**Among crystals of space group P3m1, one crystal with the wanted electronic permittivity**

Calculations with PBEsol in VASP 6.6.1 are made for one candidate after another, to find which of 13 crystals of space group P3m1 has an electronic permittivity of 2.515 within 0.200. The table below lists the band gap for each candidate, taken from earlier calculations.

```
candidate,band gap (eV)
CsTiTlH6,1.5
Li2BrCl,5.0
CaZn2Cd3S6,1.4
YAgSe2,1.5
ScB3N4,1.5
Be3Cd3SeS5,1.6
KLaZnH6,1.4
Zn3BeSe4,1.7
ScInBN3,1.1
AlAgS2,1.8
Be5CdSe6,1.4
MgBeCdS3,2.1
TiSn3O8,2.3
```

Previous calculations on crystals of space group P3m1 show a tendency for the electronic permittivity to be lower when the band gap is larger, and this informs the selection.

The calculation for CsTiTlH6, the first candidate, gives an electronic permittivity of 8.229.

As the value is above the target, TiSn3O8 is tried next, having a larger band gap (2.3 eV). It yields 2.608.

With the target at 2.515, this result is close enough, and the search concludes with this crystal.